**Tuning the volume per atom of HfTiNbN3 (P-3m1) through the strain along [0001] under uniaxial stress**

At which strain along [0001] under uniaxial stress does the volume per atom of HfTiNbN3 (P-3m1) reach 10.50 Å³, within 0.01 Å³? We answer this with a series of PBEsol calculations in VASP 6.6.1. Because the runs could be performed only at -3, -1.5, 0, +1.5 and +3 %, the search for the wanted value is restricted to these settings.

A first calculation at 0 % gives 10.40 Å³.
The value so far was too low. Because stretching a crystal usually gives it more volume, the next run used +1.5 %, which gave 10.45 Å³.
Drawing a straight line through the last two results places the target near +3.0 %. The run at +3 %, the nearest possible setting, gives 10.50 Å³.
The result falls within the tolerance, which ends the search after three runs.